The aim here is to find the biaxial strain in the (001) plane at which FePd3 (Cu3Au type) attains a volume per atom of 14.40 Å³, to within 0.02 Å³. The answer comes from calculations with MEAM, run in LAMMPS. Calculations are available only at the following settings: -2.4, -1.2, 0, +1.2 and +2.4 %.

The search begins at 0 %, where the result is 14.23 Å³.

It is well established that stretching a crystal usually gives it more volume. As the current result was too low, the setting +1.2 % was the sensible next choice, and it returned 14.32 Å³.

A straight line through the previous two results meets the target at approximately +2.3 %. Running at the nearest available setting, +2.4 %, gives 14.41 Å³.

With this result inside the tolerance, the search is complete after three runs.